The question is which of 14 crystals of space group P-4m2 has a longitudinal speed of sound of 3.939 km/s, within 0.100 km/s. The longitudinal speed of sound is calculated with PBEsol in the unnamed code, one candidate at a time. Earlier calculations give the following volumes per atom for the candidates:

```
candidate    volume per atom (Å³)
ZnSiP2                      18.67
Zn2TeSe                     25.06
TiPt2Mo5                    15.25
Sc3AgAs2Se2                 27.00
Nb5MnGe2                    15.71
Ge3Pb                       27.03
SiGe2Sn                     24.65
GaIn3As2N2                  19.87
Zr2GaSb3                    21.89
InAlN2                      12.76
Ga3AlAs4                    22.71
GaInAsP                     23.95
TiAlN2                      11.26
VAl2Mo5                     14.64
```

Earlier results for crystals of space group P-4m2 show that those with a larger volume per atom mostly have a lower longitudinal speed of sound. That is a useful guide when choosing the next candidate.

I started with GaIn3As2N2, which gives 4.414 km/s. The result is above the target, so I moved to a crystal with a larger volume per atom, namely Zr2GaSb3 (21.89 Å³). That gives 5.014 km/s. With Zr2GaSb3 the value went the wrong way, which shows that the volume per atom is not the only factor. To bring the value down, the next candidate needs a larger volume per atom. That is Zn2TeSe, with 25.06 Å³, which gives 4.044 km/s. We are above the target, so I chose Sc3AgAs2Se2, which has a larger volume per atom (27.00 Å³). The calculation gives 3.915 km/s. So this crystal is the one, found after four runs.